Matching a target maximum zone-centre phonon frequency without LO shift within crystals that contain potassium

Using PBEsol in VASP, I calculate the maximum zone-centre phonon frequency without LO shift of 10 crystals that contain potassium one at a time until one reaches 280.0 cm⁻¹ within 30.0 cm⁻¹. I list below the known bulk modulus of the candidates, as obtained in earlier calculations.

| candidate | structure | bulk modulus (GPa) |
|---|---|---|
| RbKIBr | P4/mmm | 13 |
| KMgHBr2 | Pmmm | 30 |
| K2AgBr3 | P-3m1 | 24 |
| K2AuBi | Cmcm | 17 |
| K2BaGeO4 | I-4 | 40 |
| KCl | rock salt | 19 |
| CsK2P | Heusler | 17 |
| K3Mo2ClO7 | P6_3/mmc | 28 |
| KTiCuN2 | P-4m2 | 80 |
| KNa2Bi | Heusler | 18 |

I choose the next candidate using a trend seen earlier for crystals that contain potassium: where the bulk modulus is higher, the maximum zone-centre phonon frequency without LO shift is mostly higher as well.

1. For KCl, the first candidate, the maximum zone-centre phonon frequency without LO shift comes out as 139.2 cm⁻¹.
2. That is too low, so I take a crystal with a higher bulk modulus next: K2AgBr3, whose bulk modulus is 24 GPa. It gives 162.9 cm⁻¹.
3. The result is below the target. Next is KMgHBr2, with a higher bulk modulus of 30 GPa, which gives 1339.8 cm⁻¹.
4. The straight line through the last two results crosses the target at a bulk modulus near 25 GPa. The nearest candidate still open is K3Mo2ClO7, with 28 GPa, and its result is 967.9 cm⁻¹.

I did not find a suitable crystal. Based on the results and the guiding rule, the target of 280.0 cm⁻¹ calls for a bulk modulus between 24 GPa and 28 GPa, and the candidates not yet computed all lie outside that range. Over four runs, the closest result was for K2AgBr3, with 162.9 cm⁻¹.